The question was which of 8 crystals that contain silicon has a band gap of 0.40 eV, within 0.02 eV. We calculated the band gap for one candidate at a time with r2SCAN+D3(BJ) in VASP 6.6.1. The structures used here had been relaxed beforehand with r2SCAN.

For each candidate, the mean atomic mass was known beforehand:

```
candidate   structure  mean atomic mass (u)
SiPb7            P3m1                   185
HgSiSnO           R3m                    91
SiSn2C          P-4m2                    69
SiGe3            Imm2                    61
SiGe7            P3m1                    67
InSiP             R3m                    58
Cu2HgSiTe4      I-42m                   108
SiSn7            P3m1                   107
```

For crystals that contain silicon, earlier results indicated that the band gap is mostly smaller where the mean atomic mass is higher. The choice was guided by this.

The first candidate was HgSiSnO, and its band gap came out as 0.00 eV. This was too low, so a crystal with a lower mean atomic mass came next: InSiP, whose mean atomic mass is 58 u. It gave 1.13 eV. Following a straight line through the last two points, we aimed for a mean atomic mass of about 79 u. The nearest remaining crystal, SiSn2C at 69 u, gave 0.00 eV. The last two results, on a straight line, pointed to a mean atomic mass of about 65 u. Among those left, SiGe7 (67 u) was nearest. Its result was 0.41 eV. This was the crystal we were looking for, so the search ended after four runs.